**The shear modulus across crystals that contain nitrogen: locating a target value**

We search 11 crystals that contain nitrogen for one with a shear modulus of 55.15 GPa within 7.00 GPa, calculating shear modulus with HSE06 in the unnamed plane-wave code for one candidate at a time. For each candidate, the mean nearest-neighbour distance is available from earlier calculations and is given in the table below.

```json
[
  {"candidate": "Ti3MoN4 (P-6m2)", "mean nearest-neighbour distance (Å)": 2.123},
  {"candidate": "AlN (zinc blende)", "mean nearest-neighbour distance (Å)": 1.890},
  {"candidate": "ScAl3N4 (P-43m)", "mean nearest-neighbour distance (Å)": 1.931},
  {"candidate": "Si3Ge2SnN8 (Pm)", "mean nearest-neighbour distance (Å)": 1.770},
  {"candidate": "Zr3C2N (I4/mmm)", "mean nearest-neighbour distance (Å)": 2.313},
  {"candidate": "Ti2N2O (Cmc2_1)", "mean nearest-neighbour distance (Å)": 1.839},
  {"candidate": "MgZn3C4N8 (R-3m)", "mean nearest-neighbour distance (Å)": 1.463},
  {"candidate": "Ti3N (P6_322)", "mean nearest-neighbour distance (Å)": 2.056},
  {"candidate": "TiGeN2O (Cc)", "mean nearest-neighbour distance (Å)": 1.795},
  {"candidate": "HfTi3CN3 (Pm-3m)", "mean nearest-neighbour distance (Å)": 2.162},
  {"candidate": "PNO (I2_12_12_1)", "mean nearest-neighbour distance (Å)": 1.570}
]
```

The selection is guided by earlier results for crystals that contain nitrogen: in these, mean nearest-neighbour distance and shear modulus mostly increase together.

1. The first calculation, for AlN, yields 130.07 GPa.
2. This is above the target, so the next candidate has a smaller mean nearest-neighbour distance: PNO, with a mean nearest-neighbour distance of 1.570 Å. It gives 59.00 GPa.

The crystal therefore matches the target of 55.15 GPa within tolerance, after two runs.